Question: what biaxial strain in the (001) plane gives YIn3 (Cu3Au type) a product of resistivity and mean free path of 11.296 ×10⁻¹⁶ Ω m², within 0.030 ×10⁻¹⁶ Ω m²? The runs below use PBEsol as implemented in the unnamed code. Runs are available at -4.5, -3, -1.5 and 0 % and at no other settings.

Starting at 0 %, I get 10.949 ×10⁻¹⁶ Ω m². My first run used the setting at one end of the range, and its result came out too low. That leaves only settings on one side, so I ran -1.5 % next, which gives 11.060 ×10⁻¹⁶ Ω m².

A straight line through the last two runs reaches the target at about -4.7 %. The nearest available setting is -4.5 %, which gives 11.555 ×10⁻¹⁶ Ω m². A linear estimate from the two latest runs gives about -2.9 %. The closest setting I can use is -3 %. It gives 11.285 ×10⁻¹⁶ Ω m². This meets the target within the tolerance, which ends the search after four runs.